Tuning the lattice parameter b of AlAuTeSe (Pmm2) by pressure

At which pressure does the lattice parameter b of AlAuTeSe (Pmm2) reach 4.012 Å, within 0.006 Å? We answer this with r2SCAN+D3(BJ) calculations in VASP. The calculations can be set up for the following settings and no others: 0, 2, 4, 6 and 8 GPa.

The search begins at 0 GPa, with a result of 4.128 Å. The value so far is too high. Since pressure usually shortens the lattice parameters, the next run uses 2 GPa. It gives 4.093 Å.

From the last two runs, a linear estimate gives roughly 6.6 GPa. The nearest setting is 6 GPa, with a result of 4.037 Å. The linear estimate from the last two runs is about 7.8 GPa. We use the closest setting, 8 GPa, and get 4.011 Å. This falls within the tolerance. The search is complete after four runs.